Search for the pressure at which H4SeCN2 (P2_12_12) reaches a given density

For H4SeCN2 (P2_12_12), the pressure is varied until the density comes to 2.33 g/cm³ within 0.02 g/cm³. Runs use VASP with HSE06+D3. Runs are possible only at 0, 1, 2 and 3 GPa.

Run 1 at 2 GPa: 2.46 g/cm³. The value is too high, and pressure raises the density. The next setting is therefore 0 GPa, with a result of 2.13 g/cm³. The last two runs give a linear estimate of about 1.2 GPa, so the next run is at 1 GPa, the nearest available setting. It gives 2.33 g/cm³. The target is met at 1 GPa, with 2.33 g/cm³.

Each run from this workflow appears below, in the sequence in which it was made.

```
pressure (GPa)	density (g/cm³)
2	2.46
0	2.13
1	2.33
```